The question is which of 15 crystals of four elements has a minimum direct gap of 3.2 eV, within 0.2 eV. It is answered by calculating the minimum direct gap of the candidates one by one, with r2SCAN+D3(BJ)-ATM in the unnamed code. For all candidates, the mean atomic mass is known in advance. It is given in the table below.

```json
[
  {"candidate": "H4CSN2", "structure": "Pmc2_1", "mean atomic mass (u)": 9.51},
  {"candidate": "Ba2NbAlO6", "structure": "P4/mmm", "mean atomic mass (u)": 49.05},
  {"candidate": "SrHgPI", "structure": "Pmm2", "mean atomic mass (u)": 111.52},
  {"candidate": "Mg2Zn2CdSe5", "structure": "Imm2", "mean atomic mass (u)": 68.66},
  {"candidate": "GaInAg2O4", "structure": "C2/m", "mean atomic mass (u)": 58.03},
  {"candidate": "AlInSbAs", "structure": "P3m1", "mean atomic mass (u)": 84.62},
  {"candidate": "LaAgSO", "structure": "P3m1", "mean atomic mass (u)": 73.71},
  {"candidate": "Ti2SiGeO8", "structure": "I-4m2", "mean atomic mass (u)": 27.04},
  {"candidate": "Hf2SiGeO8", "structure": "I-4m2", "mean atomic mass (u)": 48.81},
  {"candidate": "Ti2AlCuO6", "structure": "R3", "mean atomic mass (u)": 28.23},
  {"candidate": "Mg2Zn2CdS5", "structure": "Imm2", "mean atomic mass (u)": 45.21},
  {"candidate": "Ba2LaTaO6", "structure": "R-3", "mean atomic mass (u)": 69.05},
  {"candidate": "Sc2AlInN4", "structure": "Cm", "mean atomic mass (u)": 35.97},
  {"candidate": "ZnCd2C3N6", "structure": "C2/m", "mean atomic mass (u)": 34.19},
  {"candidate": "Ga2In2Se3S", "structure": "P3m1", "mean atomic mass (u)": 79.76}
]
```

In earlier results for crystals of four elements, crystals with a higher mean atomic mass mostly showed a smaller minimum direct gap. Candidates are therefore picked with this trend in mind.

A value of 2.7 eV is obtained for Mg2Zn2CdS5, the first candidate.

This result is too low, so a crystal with a lower mean atomic mass is chosen next: Sc2AlInN4, whose mean atomic mass is 35.97 u. It gives 1.9 eV.

With Sc2AlInN4, the search has moved away from the target, contrary to the rule of thumb. Mean atomic mass is thus only a rough guide, and further candidates are tried. A lower mean atomic mass should bring the value up, so H4CSN2 is chosen, with 9.51 u. Its result is 3.7 eV.

The next candidate is chosen with a straight line through the last two results, which meets the target at a mean atomic mass of about 16.86 u. This is closest to Ti2SiGeO8 (27.04 u), which gives 3.2 eV.

This crystal is therefore the one that was looked for, and the search is complete.